This search goes through 14 crystals of space group P3m1 to find a maximum zone-centre phonon frequency without LO shift of 273.7 cm⁻¹, within 20.0 cm⁻¹. We calculate the maximum zone-centre phonon frequency without LO shift with r2SCAN in the unnamed plane-wave code for one crystal at a time. Earlier calculations give the volume per atom of each candidate, as the following table lists.

| candidate | volume per atom (Å³) |
|---|---|
| GaB2As3 | 16.5 |
| TaVGe | 16.4 |
| Ge3Sn | 25.8 |
| GaAs2N3 | 16.3 |
| TiTaSi | 16.6 |
| TaVSi | 15.8 |
| TaVC | 12.4 |
| ZnCd5Se3S3 | 26.0 |
| MgZn5Se2S4 | 21.1 |
| MgHgTeSe | 31.0 |
| AlGaSbAs | 25.9 |
| Ga3AlN4 | 11.1 |
| GaIn5SbP5 | 26.3 |
| MgCdSe2 | 27.6 |

To choose among the candidates, the search uses what earlier results show for crystals of space group P3m1, namely that a larger volume per atom mostly comes with a lower maximum zone-centre phonon frequency without LO shift.

Starting with AlGaSbAs, we find a maximum zone-centre phonon frequency without LO shift of 363.6 cm⁻¹. The result lies above the target. We therefore turn to MgCdSe2, whose volume per atom of 27.6 Å³ is larger, and obtain 274.6 cm⁻¹. That matches the target of 273.7 cm⁻¹, and the search stops after two runs.